The lattice parameter b of WO3 (P2_1/c) should come to 5.219 Å, give or take 0.003 Å. We vary the share of W replaced by Mo and compute the lattice parameter b with PBEsol in Quantum ESPRESSO 7.5. The available settings are 0, 50, 75 and 100 %. No other settings can be run.

A first calculation at 100 % returns 5.192 Å.
The first run used an end setting and gave a value that was too low. Only settings on one side remain. The next is 75 %, which gives 5.211 Å.
The value moved toward the target but stopped short. At 50 %, further on, it is 5.218 Å.
The result meets the tolerance. We stop here.